Locating the biaxial strain in the (10-10) plane at which Ga2O3 (R-3c) reaches a target density

At which biaxial strain in the (10-10) plane does the density of Ga2O3 (R-3c) reach 6.600 g/cm³, within 0.010 g/cm³? This is answered with PBEsol calculations in the unnamed plane-wave code. The available settings are limited to -3.6, -2.4, -1.2 and 0 %.

Starting at 0 %, the calculation gives 6.413 g/cm³.

Current result: too low. Because stretching a crystal usually lowers its density, the search moves to -1.2 %. Result: 6.503 g/cm³.

A straight line through the last two runs reaches the target at about -2.5 %. The nearest available setting, -2.4 %, gives 6.593 g/cm³.

This meets the target of 6.600 g/cm³ within tolerance, so no further runs are needed.